## Finding the strain along [001] under uniaxial stress that gives Ba2AgSbO6 (I4/m) a chosen minimum direct gap

At which strain along [001] under uniaxial stress does the minimum direct gap of Ba2AgSbO6 (I4/m) reach 1.001 eV, to within 0.003 eV? Calculations with PBEsol in the unnamed plane-wave code answer the question. The available runs cover -2.4, -1.2, 0, +1.2 and +2.4 % and nothing in between.

A first run at 0 % returns 0.980 eV. The result lies below the target, and one run cannot tell whether to raise or lower the setting. A second run at +1.2 % probes this and gives 0.995 eV. The last step was in the right direction but too small. Pushing on to +2.4 % gives 1.011 eV. The search ends without a match. The target, 1.001 eV, falls between the results for +1.2 % and +2.4 %, two adjacent settings, yet both miss it by more than the tolerance. The nearest result is 0.995 eV, from +1.2 %. Drawing a straight line between the two results puts the target at roughly +1.6 %.